At which biaxial strain in the (0001) plane does the minimum direct gap of AlAgS2 (P6_3/mmc) reach 1.97 eV, within 0.01 eV? Calculations with PBEsol in VASP answer this. Calculations are available only at the following settings: 0, +1, +2 and +3 %.

We start at 0 % and obtain 1.86 eV.

The opening run took the outermost setting and fell short of the target. This leaves a single direction open. Moving to +1 % gives 1.95 eV.

The last step did not go far enough. At +2 % the result is 1.97 eV.

Here the result meets the tolerance, and the search ends.